KNbO3 (R3m): finding the share of K replaced by Rb that gives a chosen lattice parameter a

I looked for the share of K replaced by Rb at which the lattice parameter a of KNbO3 (R3m) hits 5.6808 Å (tolerance 0.0040 Å), using PBEsol in VASP. Runs are only available at 0, 33.3, 66.7 and 100 %.

The first run, at 100 %, gives 5.7386 Å. The value from the first run, at the edge of the available settings, is too high. That leaves one direction only, and 66.7 % gives 5.7108 Å. Drawing a straight line through the last two results gives about 31 %. At 33.3 %, the closest setting, the result is 5.6834 Å. Close enough to 5.6808 Å, so that ends the search after three runs.